**A Debye temperature target and a screen of crystals that contain niobium**

Which of these 13 crystals that contain niobium has a Debye temperature of 266 K, give or take 6 K? One candidate at a time, GFN1-xTB calculations in tblite 0.8.0 answer that. From earlier calculations, the volume per atom of each candidate is already known:

| candidate | structure | volume per atom (Å³) |
|---|---|---|
| NbW6 | Fmmm | 16.9 |
| Nb2Mo2SeS5 | Pm | 17.4 |
| TaNb6 | I4/mmm | 18.7 |
| NbSi3Ge3C | R3m | 18.8 |
| TaNbW12 | Cmmm | 16.7 |
| NbSi3Ge2C2 | Cm | 15.4 |
| NbW6 | C2/m | 16.8 |
| Nb7Au | Im-3m | 17.8 |
| Nb2Mo2Se3S3 | Pm | 18.1 |
| NbSi5C6 | P3m1 | 11.7 |
| Nb4Se3 | R-3m | 18.7 |
| Nb5S4 | I4/m | 17.5 |
| Nb7V | I4/mmm | 17.7 |

Going by earlier results for crystals that contain niobium, those with a larger volume per atom mostly have a lower Debye temperature. This guides which one to try.

Starting with Nb7Au, the result is 285 K. To bring the value down, Nb2Mo2Se3S3 is next, as its volume per atom is larger (18.1 Å³). The result is 311 K. Here Nb2Mo2Se3S3 breaks the rule of thumb, moving away from the target, so more than volume per atom matters. Since the result is above the target, I picked TaNb6, with a larger volume per atom of 18.7 Å³, and got 267 K. It falls within the tolerance, so the crystal has been found.